Question: which of 9 crystals of space group P3m1 has an effective electron mass of 0.750 mₑ, within 0.010 mₑ? The effective electron mass is calculated with LDA in Elk 10.4.9, one candidate at a time. Structures: relaxed with PBE+D3(BJ) prior to the calculations reported here.

Table: band gap of the candidates, from earlier calculations.

```
candidate,band gap (eV)
WMoTeS3,0.428
Mg2BrCl3,4.239
TiPI,0.590
HfAsI,1.112
ZrPI,1.321
Ag4I3Cl,0.858
HfSn3Se6S2,0.428
Li2CuBr2Cl,2.085
Cd2BrCl3,2.572
```

Earlier results for crystals of space group P3m1 show that those with a larger band gap mostly have a smaller effective electron mass. This guides the choice of candidates. First, ZrPI is calculated, giving 0.652 mₑ. Since the result falls short of the target, the search turns to TiPI, whose band gap is smaller, at 0.590 eV. Its result is 0.757 mₑ. This meets the target within the tolerance, and the search among the crystals ends here.